The aim is to find the share of Mo replaced by Cr that brings the longitudinal speed of sound of FeCoMo4B4 (P4/m) to 8.221 km/s, to within 0.090 km/s. Calculations use SevenNet-l3i5 in SevenNet 0.13.0. Any run has to use one of 25, 50, 75 and 100 %.

First, at 25 %: 7.378 km/s. Starting from an extreme setting left just one direction open once the first value proved too low. Next in line is 50 %, which yields 7.482 km/s. Not far enough yet. The next run, at 100 %, yields 8.386 km/s. The results at 50 % and 100 % enclose the target, so 75 % comes next and yields 7.945 km/s. Closest to 8.221 km/s is 100 %, with 8.386 km/s, but it still lies outside the tolerance, as does its neighbour in the pair 75 % and 100 %. The target lies between their results. Drawing a straight line between them, it would be met at about 91 %.